**Search for a bulk modulus target among crystals that contain caesium**

The task is to find, among 13 crystals that contain caesium, one with a bulk modulus within 1.0 GPa of 57.9 GPa. Each candidate requires a separate PET-MAD-S 1.6+D3(BJ) calculation in UPET.

Earlier calculations give the following values of formation energy for the candidates.

| candidate | structure | formation energy (eV/atom) |
|---|---|---|
| CsYF4 | R-3m | -4.01 |
| CsLaNF | R3m | -2.12 |
| Cs4RbCa2As3 | I4/mmm | -0.73 |
| CsK2P | Heusler | -0.36 |
| Cs3Rb2Ca2As3 | Imm2 | -0.73 |
| Cs2CdCl2F2 | P4/mmm | -2.38 |
| CsRbTiF6 | P3m1 | -3.59 |
| Cs2Pb2BrCl5 | I4/mmm | -1.80 |
| CsHgSb | P6_3/mmc | -0.47 |
| Cs2HgTe2 | Pbam | -0.94 |
| CsKF2 | P4/mmm | -2.90 |
| Cs5Ca2As3 | I4/mmm | -0.74 |
| Cs3Cd2PbF9 | P-3m1 | -2.77 |

The choice is guided by earlier results for crystals that contain caesium, in which a higher formation energy was mostly accompanied by a lower bulk modulus.

Calculation begins with CsHgSb, which gives 22.9 GPa.

Too low. Next: CsRbTiF6, with a lower formation energy (-3.59 eV/atom). Result: 31.5 GPa.

Since the value lies below the target, CsYF4 is chosen for its lower formation energy of -4.01 eV/atom. It yields 57.4 GPa.

This crystal is the one sought, and the search ends after three runs.